## A target degree of spin polarisation near the Fermi level among crystals that contain lithium

Which of 9 crystals that contain lithium has a degree of spin polarisation near the Fermi level of 18 %, within 3 %? The degree of spin polarisation near the Fermi level is calculated with PBE in GPAW, one candidate at a time.

For each candidate, the volume per atom comes from earlier calculations. They are listed below.

| candidate | volume per atom (Å³) |
|---|---|
| Li2MnSn (Heusler) | 16.6 |
| Li2VTe2 (P-4m2) | 26.7 |
| Li2HfCoP2 (P-4m2) | 16.4 |
| Li2VS2 (P-4m2) | 18.7 |
| LiNi3C (Pm-3m) | 10.6 |
| LiCeBi (half-Heusler) | 26.6 |
| Li2VSe2 (P-4m2) | 21.6 |
| Li2CrCoP2 (P-4m2) | 14.0 |
| LiMnS2 (R-3m) | 16.3 |

Past calculations on crystals that contain lithium point to a trend. A larger volume per atom mostly comes with a higher degree of spin polarisation near the Fermi level. This guides the choice of candidates.

Starting with LiCeBi, we get 85 %.

That is too high, so the next candidate should have a smaller volume per atom. The choice is Li2CrCoP2, whose volume per atom is 14.0 Å³. It gives 20 %.

That result is close enough to the target of 18 %. The search ends with this crystal.